Search among crystals that contain nitrogen for a given minimum direct gap

Among 8 crystals that contain nitrogen, one with a minimum direct gap of 0.648 eV, within 0.040 eV, is sought. The minimum direct gap is obtained with LDA in CP2K, one candidate per run.

Earlier calculations give the mean nearest-neighbour distance for every candidate, as shown in the following table.

```
candidate         mean nearest-neighbour distance (Å)
YAl2N3 (P3m1)                                    1.93
Si5GeN8 (Cc)                                     1.73
AlGaB2N4 (P-42m)                                 1.69
ScAlGaN3 (I4mm)                                  2.02
Ge2N2O (Imm2)                                    1.76
Mg2SiSnN4 (I-4)                                  1.87
Ge2SiN4 (I-42d)                                  1.76
ScAl3N4 (P3m1)                                   1.90
```

The candidates are crystals that contain nitrogen. For such crystals that contain nitrogen, earlier results link a larger mean nearest-neighbour distance with a smaller minimum direct gap in most cases. The choice relies on this link.

Starting with AlGaB2N4, the result is 3.368 eV. Above target. Next is YAl2N3, chosen for its larger mean nearest-neighbour distance (1.93 Å), with the result 2.598 eV. The value exceeds the target, so the search moves to a larger mean nearest-neighbour distance. ScAlGaN3, at 2.02 Å, gives 0.651 eV. This crystal is the one that was looked for, and the search ends here.